Goal: a minimum direct gap of 1.019 eV (within 0.040 eV) for WS3 (P-42_1m), to be reached by adjusting the pressure. All runs used GLLB-SC in GPAW. Geometry: relaxed with PBE+D3(BJ) prior to the calculations recorded here. We could run the calculations at 0, 0.5, 1 and 2 GPa, and at no other settings.

First run at 0 GPa: 1.794 eV.

The result of the first run, made at an end of the range of settings, was too high. That left only the settings on one side. 1 GPa was tried next and gave 1.387 eV.

The last two results, joined by a straight line, put the target near 1.90 GPa. The next run was at 2 GPa, the closest available, and gave 1.015 eV.

The result lay within the tolerance, so the search stopped there.

The runs were as follows, in the order they were done.

| pressure (GPa) | minimum direct gap (eV) |
|---|---|
| 0 | 1.794 |
| 1 | 1.387 |
| 2 | 1.015 |